There are 15 crystals that contain oxygen to choose from. We look for one with a mean nearest-neighbour distance of 2.055 Å, within 0.020 Å. The mean nearest-neighbour distance is calculated with vdW-DF-cx in SIESTA 5.4.2, one candidate at a time. The mean atomic mass is already known for each candidate. The table lists it.

\begin{tabular}{lrr}
\hline
candidate & structure & mean atomic mass (u) \\
\hline
SrO2 & I4/mmm & 39.87 \\
SiO2 & P6\_422 & 20.03 \\
TiSiO4 & Pmma & 23.32 \\
LiVO3 & R-3 & 21.18 \\
ZrO2 & P2\_1/c & 41.07 \\
CsNbO3 & cubic perovskite & 54.76 \\
ScGaCu2O4 & P-3m1 & 38.22 \\
Ba2Cl2O & Ibam & 72.31 \\
ZrNbO4 & P-4m2 & 41.35 \\
Y2O3 & C2/m & 45.16 \\
ZrGeO4 & P-4m2 & 37.98 \\
WMoO6 & Imma & 46.97 \\
Sc2GeSnO7 & Cm & 35.75 \\
LiScNbAlO6 & Pm & 26.78 \\
Ta2O5 & Cmmm & 63.13 \\
\hline
\end{tabular}

Among crystals that contain oxygen, a higher mean atomic mass mostly goes with a larger mean nearest-neighbour distance. This is known from earlier results. It guides the choice of candidates.

CsNbO3 is calculated first. Its mean nearest-neighbour distance is 2.227 Å. We are above the target. Next is Y2O3, with a lower mean atomic mass of 45.16 u. Its result is 2.231 Å. The value for Y2O3 is further from the target than before. The mean atomic mass alone does not decide the outcome. We keep searching. We are above the target. Next is ZrGeO4, with a lower mean atomic mass of 37.98 u. Its result is 1.975 Å. The last two results give a linear estimate. The target should lie at a mean atomic mass of about 40.22 u. Among those left, SrO2 is closest at 39.87 u. It yields 1.879 Å. SrO2 did not behave as the rule of thumb predicts. Its result moved away from the target. The mean atomic mass is only a rough guide. We go on. We are below the target. Next is ZrNbO4, with a higher mean atomic mass of 41.35 u. Its result is 2.069 Å. The tolerance is met. We have found the crystal we were looking for.